Runs with rSCAN in VASP determine the pressure at which MgHgPb3Te5 (R3m) has a density of 8.330 g/cm³, within 0.040 g/cm³. Only the settings 0, 2, 4 and 6 GPa are available for this search.

The first run, at 0 GPa, gives 7.714 g/cm³.

The current value is too low. It is known that pressure raises the density. This points the search to 2 GPa, and the run there gives 8.037 g/cm³.

The last two runs, joined by a straight line, point to about 3.8 GPa. The search takes 4 GPa, the nearest available, and obtains 8.319 g/cm³.

This meets the target of 8.330 g/cm³ within the tolerance, so no further run follows.